The question is which of 9 crystals that contain lithium reaches a transverse speed of sound of 3.355 km/s within 0.090 km/s. Calculations with SevenNet-0+D3(BJ) in SevenNet 0.13.0 address one candidate at a time.

The mean atomic mass of each candidate is already known:

```
candidate         structure  mean atomic mass (u)
Li8SiGeO8              Amm2                    16
Li2SiGeO5                Cc                    22
BaLiH3     cubic perovskite                    29
KNa4LiSb2              R-3m                    48
NaLi7F8               Fm-3m                    14
BaLiCl3    cubic perovskite                    50
BaLiF3     cubic perovskite                    40
Li8GeO6                 R-3                    15
Li3PSe3S                 Cm                    40
```

Earlier results for crystals that contain lithium show that those with a higher mean atomic mass mostly have a lower transverse speed of sound. This guides the choice of candidates.

Starting with Li8GeO6, the calculation gives 4.474 km/s.

Too high. Next is Li2SiGeO5, with the higher mean atomic mass of 22 u, giving 3.544 km/s.

Above target. BaLiF3, whose mean atomic mass is higher at 40 u, gives 2.735 km/s.

Linear estimate: target at mean atomic mass ≈ 26 u. The closest remaining candidate, BaLiH3 at 29 u, gives 2.819 km/s.

The search ended without a match. The results so far and the search rule place the wanted mean atomic mass between 22 u and 29 u. No untried candidate falls in that range. The closest result was for Li2SiGeO5, at 3.544 km/s.